### Search over shear strain between [0001] and [11-20] for a chosen mean nearest-neighbour distance of TiCoNiSi6 (P3m1)

The question here is which shear strain between [0001] and [11-20] brings the mean nearest-neighbour distance of TiCoNiSi6 (P3m1) to 2.3017 Å, within 0.0007 Å. I ran PBEsol in VASP to find it. The available runs cover 0, +1.5, +3 and +4.5 % and nothing in between.

At 0 % the result is 2.3156 Å. My first run used a setting at one end of the available range, and the value came out too high. That left only the settings on one side. I ran +1.5 % next, and it gave 2.3110 Å. The linear estimate from the last two points is +4.5 %. I take +4.5 % as the nearest available setting. It gives 2.3018 Å. That is close enough, so no further runs were needed.